**Finding a wanted ionisation energy among films with (11-20) faces that contain nitrogen**

Target: an ionisation energy of 6.511 eV, within 0.100 eV. The candidates are 13 films with (11-20) faces that contain nitrogen. Their ionisation energy is calculated one by one with PBE in Quantum ESPRESSO. Earlier calculations give the mean nearest-neighbour distance of each candidate. The table lists them.

| candidate | crystal structure | film | mean nearest-neighbour distance (Å) |
|---|---|---|---|
| Al5Ga2N7(11-20) | – | 11 Å, Ga at the surface | 1.882 |
| Sc2AlInN4(11-20) | P3m1 | 8.7 Å | 1.994 |
| ScGaN2(11-20) | P3m1 | 6.7 Å | 1.956 |
| YSc2AlN4(11-20) | R3m | 4.8 Å | 2.008 |
| ScN(11-20) | P6_3/mmc | 5.5 Å | 2.067 |
| SrMg2N2(11-20) | P-3m1 | 5.5 Å | 2.202 |
| Al2GaInN4(11-20) | P3m1 | 4.9 Å | 1.886 |
| ScTiCN(11-20) | R3m | 6.2 Å | 2.007 |
| HfAlN2F(11-20) | P-6m2 | 11.6 Å | 1.876 |
| Y2ScInN4(11-20) | R-3m | 8.5 Å | 2.233 |
| ScInN2(11-20) | R-3m | 9.9 Å | 2.167 |
| BN(11-20) | wurtzite | 5.1 Å | 1.465 |
| ScAlGaN3(11-20) | P3m1 | 6.1 Å | 1.932 |

Earlier results for films with (11-20) faces that contain nitrogen show a trend. Those with a larger mean nearest-neighbour distance mostly have a lower ionisation energy. This guides the choice. The rule applies only to films with (11-20) faces that contain nitrogen.

ScGaN2(11-20) is calculated first. Its ionisation energy is 4.506 eV. That is too low. The next candidate has a smaller mean nearest-neighbour distance. It is BN(11-20), with a mean nearest-neighbour distance of 1.465 Å. It gives 6.561 eV. The match is found. The search ends here, after two runs.